## Among crystals of space group P4/mmm that contain platinum: a crystal with a target bulk modulus

Which of 13 crystals of space group P4/mmm that contain platinum has a bulk modulus of 158.55 GPa, within 3.00 GPa? This is found by calculations with PBEsol in VASP, one candidate at a time. Earlier work provides formation energy for each candidate, as listed in the following table.

| candidate | formation energy (eV/atom) |
|---|---|
| CuPt2W | −0.28 |
| Ga2FePt | −0.36 |
| InPt2Ir | −0.17 |
| PdPt | −0.03 |
| TaAlPt2 | −0.81 |
| Al4CoPtRu2 | −0.76 |
| BeNiPt2 | −0.36 |
| MgTiPt2 | −0.90 |
| CoNi2Pt3 | −0.09 |
| Ga2PdPt | −0.55 |
| ZnPt | −0.56 |
| Fe6CoPt | −0.03 |
| NiPt | −0.09 |

Among crystals of space group P4/mmm that contain platinum, a higher formation energy has mostly been found together with a higher bulk modulus. The choice of candidates is guided by this.

1. For Al4CoPtRu2, taken first, a bulk modulus of 208.71 GPa is found.
2. The value is too high. The next candidate, MgTiPt2, has a lower formation energy (−0.90 eV/atom). For it, 159.39 GPa is obtained.

This is the crystal that was looked for, and the search ends.